Choosing among crystals of two elements by their densities of states near the Fermi level

Among 9 crystals of two elements, we look for one with a density of states near the Fermi level within 0.03 states/eV per atom of 3.02 states/eV per atom. Calculations with PBE+D3(BJ) in Quantum ESPRESSO 7.5 are run for one candidate at a time. The geometry of each crystal was taken from a previous relaxation with PBE. The following table gives the known mean atomic mass for each candidate.

```
candidate	structure	mean atomic mass (u)
GePb	zinc blende	139.9
LiAg	R-3m	57.4
Au5Sn	R32	183.9
CaGe2	Cmmm	61.8
InAs	rock salt	94.9
LiCd	WC type	59.7
CuAu5	R32	174.7
NaS	zinc blende	27.5
NaS	CsCl type	27.5
```

Among crystals of two elements, a higher mean atomic mass mostly goes with a lower density of states near the Fermi level, according to earlier results. We use this to choose the next candidate.

1. The search starts with LiAg, which gives 0.33 states/eV per atom.
2. The result is below the target. We therefore turn to a crystal with a lower mean atomic mass, namely NaS (zinc blende) (27.5 u), and obtain 3.01 states/eV per atom.

This is the crystal we were looking for, so the search ends here.